Target volume per atom of Sr3Ti2O7 (I4/mmm): scan over strain along [110] under uniaxial stress

The question was at which strain along [110] under uniaxial stress the volume per atom of Sr3Ti2O7 (I4/mmm) would come to 13.097 Å³, with a tolerance of 0.008 Å³. Calculations with PET-OMat-S in UPET were used to answer it. Calculations were possible only at -2.4, -1.6, -0.8 and 0 %, so the search was restricted to these settings.

Starting at 0 %, the calculation returned 13.255 Å³. The next setting followed from physics: stretching a crystal usually gives it more volume. As the value was too high, we ran −1.6 %, which gave 13.148 Å³. A linear estimate from the last two runs put the target at about −2.36 %, so we ran at −2.4 %, the closest setting available. It gave 13.097 Å³. This was close enough to the target, and we stopped the search at that point.